Suppose we want the volume per atom of CuScO2 (R-3m) to be 13.632 Å³, within 0.040 Å³. At which biaxial strain in the (0001) plane does this happen? We find out through calculations with CHGNet 0.3.0, run in the chgnet package. Only 0, +1.5, +3 and +4.5 % are available as settings for the runs, and any answer must be chosen from among them.

At 0 %, the starting point of the search, the result is 13.035 Å³.

With a value that is too low, we can use what physics tells us to pick the next setting. In this case stretching a crystal usually gives it more volume, which points toward +3 %, and that setting gives 13.615 Å³. This is close enough to 13.632 Å³ to count as a match, so no further runs are needed. In total we made two runs.